**Which strain along [010] under uniaxial stress gives the target volume per atom in Pb3O4 (Pbam)**

Aim: find the strain along [010] under uniaxial stress at which Pb3O4 (Pbam) has a volume per atom of 17.19 Å³, within 0.02 Å³. Method: r2SCAN, run in the unnamed code. The choice is restricted to 0, +1.5, +3 and +4.5 %.

At 0 %, the first calculation gives 17.04 Å³. The value so far is too low. Since stretching a crystal usually gives it more volume, the next setting is +1.5 %, on the side this points to. It gives 17.19 Å³. This is close enough, and the search ends.